# A target effective hole mass among crystals that contain titanium

The goal is an effective hole mass of 1.385 mₑ, with a tolerance of 0.060 mₑ, among 9 crystals that contain titanium. We work through them one by one with PBEsol calculations in VASP.

Each candidate's band gap is already known from earlier calculations, and the table shows them.

```
candidate             band gap (eV)
TiSiO4 (Pmmm)                  1.22
BaTi2SnO7 (Imma)               1.12
TiZn2SiO6 (R3)                 2.63
TiAg4Se2S2 (P-42_1m)           1.07
ZrTiN2O (Cm)                   1.20
Ca3HfTiO7 (I4mm)               1.68
ZrHfTiSiO8 (I-4)               3.15
Mg4TiSiO8 (P3m1)               4.52
HfTiS4 (I-4)                   1.62
```

For crystals that contain titanium, the band gap and the effective hole mass have mostly risen together in earlier results: a larger band gap, a larger effective hole mass. That tells us where to look next.

We start with ZrHfTiSiO8, and its effective hole mass comes out at 2.306 mₑ.

The value is above the target, so we move to Ca3HfTiO7, with its smaller band gap of 1.68 eV. It gives 1.326 mₑ.

This result falls within the tolerance, which makes this crystal the one being looked for.